## Finding a crystal with a chosen Young's modulus among crystals of space group P4/nmm

The target is a Young's modulus of 182 GPa, within 8 GPa. The candidates are 9 crystals of space group P4/nmm. One candidate at a time is calculated with PET-OMat-S in UPET. Earlier calculations provide the mean nearest-neighbour distance for all candidates. The table gives them.

```
candidate	mean nearest-neighbour distance (Å)
TaVN	2.1282
TaSN	2.2899
KMnAs	2.7683
NaMnAs	2.6331
LiMnAs	2.5128
NaScInHg	3.0778
CoCu	2.4668
ZrSiS	2.6157
CsLiCl2	2.7088
```

This search draws on earlier results for crystals of space group P4/nmm. In those, the Young's modulus was mostly lower when the mean nearest-neighbour distance was larger. The next candidate is chosen accordingly.

1. Candidate one is LiMnAs. The calculated value is 90 GPa.
2. The value is too low. The search moves to a smaller mean nearest-neighbour distance. For TaSN, with 2.2899 Å, the result is 222 GPa.
3. The linear estimate from the last two results is a mean nearest-neighbour distance of roughly 2.3574 Å. CoCu, with 2.4668 Å, is the closest of those left, and its result is 180 GPa.

This crystal meets the target of 182 GPa. The search ends here.